## Matching a wanted Young's modulus within crystals of three elements: a computational search

We search 14 crystals of three elements for one with a Young's modulus of 137.83 GPa (to within 7.00 GPa), calculating candidates one by one with MACE-MPA-0+D3(BJ) in MACE. For each candidate, the volume per atom is already known from earlier calculations:

```
candidate	volume per atom (Å³)
Al2SbAs (R3m)	25.492
GaP3O9 (Cc)	12.180
CaMg2I6 (C2/m)	35.803
Sc2CdO4 (spinel)	13.016
Sn3Se4S2 (P3m1)	24.617
Ga5InAs6 (P3m1)	23.876
Li2ReCl6 (R-3)	22.081
B4P3N (P-43m)	10.178
Ti3VO8 (Cm)	12.031
Bi4P2Se3 (P-3m1)	26.672
ZnH2O2 (P-3m1)	8.277
Bi2Te2Se (R3m)	32.114
PbGeO3 (Cmcm)	12.541
SiSnC2 (P-4m2)	12.981
```

In earlier results for crystals of three elements, candidates with a larger volume per atom were mostly those with a lower Young's modulus. This informs which one we try next.

The first candidate is Sn3Se4S2, with a Young's modulus of 45.89 GPa. Since the value falls short, we try Ti3VO8, whose volume per atom is smaller at 12.031 Å³. It gives 147.01 GPa. A linear estimate from the last two points suggests a volume per atom near 13.174 Å³. Of those left, Sc2CdO4, at 13.016 Å³, comes closest and yields 136.62 GPa. With this result the crystal meets the target of 137.83 GPa, and we stop after three runs.